## Reaching a set maximum zone-centre phonon frequency without LO shift in GaAlSb2 (P-4m2) by adjusting the biaxial strain in the (001) plane

Which biaxial strain in the (001) plane brings the maximum zone-centre phonon frequency without LO shift of GaAlSb2 (P-4m2) to 321 cm⁻¹, give or take 1 cm⁻¹? The answer comes from PBEsol calculations in VASP. At present, the runs are limited to 0, +0.75, +1.5 and +2.25 %.

First, at 0 %: 325 cm⁻¹. A first run at the edge of the range gave a value that was too high. Because settings remain on one side only, +1.5 % is tried next. It gives 317 cm⁻¹. Drawing a straight line through the last two results puts the target near +0.75 %. The closest setting on offer, +0.75 %, gives 321 cm⁻¹. That result is close enough to 321 cm⁻¹, and the search stops after three runs.